Which of 11 crystals of space group P3m1 reaches a Fermi velocity of 8.802 ×10⁵ m/s, within 0.200 ×10⁵ m/s? To answer this, I computed the Fermi velocity of one candidate at a time with PBE in Quantum ESPRESSO. The structures used here had been relaxed with PBEsol in advance. The mean atomic mass of each candidate is already known and is listed in the table below.

| candidate | mean atomic mass (u) |
|---|---|
| Mn2NCl | 39.8 |
| Ni2BrN | 52.8 |
| Ni2TeO | 65.2 |
| InBSb2 | 92.3 |
| CoCu | 61.2 |
| CoNiCu | 60.4 |
| SiPbAs2 | 96.3 |
| InCuAu2 | 143.1 |
| MnFe2Co | 56.4 |
| FeCoNi | 57.8 |
| InCoAu2 | 141.9 |

I chose candidates using a trend seen in earlier results for crystals of space group P3m1: those with a higher mean atomic mass mostly also have a higher Fermi velocity.

The search opened with Ni2BrN, which yielded 2.291 ×10⁵ m/s. That is too low. Moving to a higher mean atomic mass, I calculated InCuAu2, whose mean atomic mass is 143.1 u, and found 8.782 ×10⁵ m/s. This agrees with 8.802 ×10⁵ m/s within the tolerance, so no further candidates needed to be examined.